**A search of films with (11-20) faces for a given surface energy**

Problem: find one of 12 films with (11-20) faces with a surface energy of 0.849 J/m², allowing 0.060 J/m². Calculations use PET-MAD-S 1.6 in UPET 0.3.1, one candidate at a time.

From earlier calculations, the candidates have the following mean nearest-neighbour distance:

| candidate | crystal structure | film | mean nearest-neighbour distance (Å) |
|---|---|---|---|
| SrCdF4(11-20) | R-3m | 4.0 Å | 2.2668 |
| Al3GaAs3P(11-20) | R3m | 6.0 Å | 2.3983 |
| Al4SbAs2P(11-20) | P3m1 | 4.1 Å | 2.3883 |
| YAl2InN4(11-20) | R3m | 7.8 Å | 2.0403 |
| SnPb2Se2S(11-20) | P3m1 | 8.6 Å | 2.7434 |
| CdSnAs2(11-20) | R-3m | 6.0 Å | 2.7033 |
| Ca2SF2(11-20) | P-3m1 | 9.7 Å | 2.3856 |
| Nb2BP(11-20) | P6_3/mmc | 5.0 Å | 2.2862 |
| ScGaN2(11-20) | P3m1 | 10.1 Å | 1.9452 |
| Cs2SnF6(11-20) | P-3m1 | 12.6 Å | 2.1965 |
| Pb3TeSeS(11-20) | P3m1 | 4.4 Å | 2.8042 |
| CdPbS2(11-20) | R-3m | 4.0 Å | 2.5608 |

In earlier results for films with (11-20) faces, crystals with a larger mean nearest-neighbour distance mostly have a lower surface energy. This rule, which applies to films with (11-20) faces, directs the search.

The first run concerns CdPbS2(11-20) and gives 0.248 J/m². The result falls short of the target. We therefore choose Ca2SF2(11-20), whose mean nearest-neighbour distance is smaller (2.3856 Å), and obtain 0.825 J/m². Since this agrees with the target 0.849 J/m², the crystal sought has been found.